We want the density of La (hcp) to equal 6.57 g/cm³, within 0.09 g/cm³. The setting we vary is the pressure. Each run is an r2SCAN calculation in the unnamed plane-wave code. Only the following settings can be chosen for a run: 0, 2, 4 and 8 GPa.

The first run is at 0 GPa. It gives 6.07 g/cm³.

The current value is too low. Here the physics helps, since pressure raises the density. The next setting is therefore 2 GPa. It gives 6.56 g/cm³.

The result is close enough to the target of 6.57 g/cm³. We can stop the search now.